The minimum optical phonon frequency of In2SbAs (P-4m2) is to be brought to 22 cm⁻¹, within 2 cm⁻¹, by adjusting the pressure. Each setting is calculated with SevenNet-l3i5 using SevenNet. Calculations are available only at the following settings: 0, 1.5, 3 and 4.5 GPa.

The first run, at 0 GPa, gives 39 cm⁻¹. With the first value too high at an end of the available range, all remaining settings lie on one side of it. Next comes 3 GPa, at which the result is 27 cm⁻¹.

The last two runs, joined by a straight line, point to about 4.2 GPa. The nearest setting that can be used is 4.5 GPa, giving 18 cm⁻¹. Here the search finishes with no setting inside the tolerance. The results for 3 GPa and 4.5 GPa, which sit next to each other among the available settings, bracket the target of 22 cm⁻¹. The nearest result is that of 4.5 GPa, 18 cm⁻¹, and a linear estimate puts the target at about 3.8 GPa.